## Crystals of 5 elements screened for a target formation energy

Among 13 crystals of 5 elements, the task is to find one with a formation energy of -0.78 eV/atom, within 0.10 eV/atom. The formation energy is calculated with PBE in GPAW 26.7.0, one candidate at a time.

From earlier calculations, the volume per atom is already known for each candidate. The values are as follows.

```
candidate      structure  volume per atom (Å³)
Zn3GeTeSe2S           Pm                24.359
Al3In3SbAs2P3       P31m                25.763
Na2LiGa3Se3S3       P31c                20.026
Ba2SrHfTi2O9        P3m1                13.457
LaYRe4Si2C2         Amm2                16.102
ZrHfTiSiO8         I-4m2                11.832
BaSrMgTeO6         F-43m                13.366
SrCaTiSnO6          Pmmm                12.787
MgZn4CdSe2S4        C222                22.642
Si3GeC2S2O2           P1                16.742
ZrHfSiGeO8           I-4                10.376
Cs2SnPbI5Cl         Pmmm                49.300
BaMgCdTeO6         F-43m                13.031
```

For crystals of 5 elements, earlier results indicate that the formation energy is mostly higher where the volume per atom is larger. The choice of candidates follows this trend.

1. The search begins with ZrHfSiGeO8. Its formation energy is -2.77 eV/atom.
2. Since the value is too low, the next choice is Al3In3SbAs2P3, with a larger volume per atom of 25.763 Å³. The result is -0.29 eV/atom.
3. A linear estimate from the last two results places the target near a volume per atom of 22.723 Å³. The closest remaining candidate is MgZn4CdSe2S4 (22.642 Å³), which gives -0.85 eV/atom.

MgZn4CdSe2S4 meets the target with -0.85 eV/atom, after three runs.